Finding a crystal with a set mean nearest-neighbour distance among crystals that contain selenium

Here the question was which of 12 crystals that contain selenium reaches a mean nearest-neighbour distance of 2.61 Å, to within 0.02 Å. The candidates were done one after another with rVV10 in the unnamed code. The table below gives the mean atomic mass of each candidate, which was known in advance.

```json
[
  {"candidate": "W2Te3Se", "structure": "P3m1", "mean atomic mass (u)": 138},
  {"candidate": "NbMoSe2S2", "structure": "Pm", "mean atomic mass (u)": 68},
  {"candidate": "MoSn3Se8", "structure": "P-3m1", "mean atomic mass (u)": 90},
  {"candidate": "GePbSe2", "structure": "Pmn2_1", "mean atomic mass (u)": 109},
  {"candidate": "Ta2Sn2TeSeS6", "structure": "P3m1", "mean atomic mass (u)": 83},
  {"candidate": "PtSeO", "structure": "P3m1", "mean atomic mass (u)": 97},
  {"candidate": "Pt2Mo2Te7Se", "structure": "Pm", "mean atomic mass (u)": 130},
  {"candidate": "Ti2Se2C", "structure": "I4/mmm", "mean atomic mass (u)": 53},
  {"candidate": "Li3AlGa2Se3S3", "structure": "Cm", "mean atomic mass (u)": 43},
  {"candidate": "H2SeC6S2Br2", "structure": "P-1", "mean atomic mass (u)": 29},
  {"candidate": "AlGa2In3Se3S3", "structure": "Cm", "mean atomic mass (u)": 70},
  {"candidate": "GeBi3SbSe7", "structure": "P3m1", "mean atomic mass (u)": 115}
]
```

For crystals that contain selenium, earlier results suggest a trend: the mean atomic mass and the mean nearest-neighbour distance tend to rise together, so those with a higher mean atomic mass mostly have a larger mean nearest-neighbour distance. This guides which one to pick.

For the first run I took Ti2Se2C, and the result is 2.31 Å. The value is too low. Going to a higher mean atomic mass leads to Ta2Sn2TeSeS6 at 83 u, which gives 2.60 Å. This crystal is the answer, since its result is within the tolerance of the target.